### Biaxial strain in the (0001) plane needed to reach a target mean nearest-neighbour distance in Hf5CN4 (R-3m)

The task is to find the biaxial strain in the (0001) plane at which Hf5CN4 (R-3m) has a mean nearest-neighbour distance of 2.2677 Å, to within 0.0010 Å. The calculations use PBE in VASP 6.6.1. The data set covers the settings -2.4, -1.6, -0.8 and 0 % and no others.

At -2.4 %, the starting point, the result is 2.2473 Å. Because stretching a crystal usually moves its atoms apart, a result that is too low tells us which side to search on. The next run uses -1.6 % and gives 2.2539 Å. The last two results, joined by a straight line, reach the target at about +0.07 %. Taking the nearest available setting, 0 %, gives 2.2675 Å. That result is close enough to the target of 2.2677 Å, and no further runs are needed.